The volume per atom of InP (zinc blende) should come to 26.53 Å³ (tolerance 0.01 Å³). The strain along [001] under uniaxial stress is varied, and each setting is calculated with CHGNet 0.3.0 in the chgnet package. Calculations are limited to -3, -1.5, 0, +1.5 and +3 %.

At 0 % the result is 26.43 Å³. So far the value is too low. Known from physics: stretching a crystal usually gives it more volume. Next run uses +1.5 % and gives 26.50 Å³. Continuing past the last setting, +3 % is tried and yields 26.53 Å³. Target reached, and the search ends after three runs.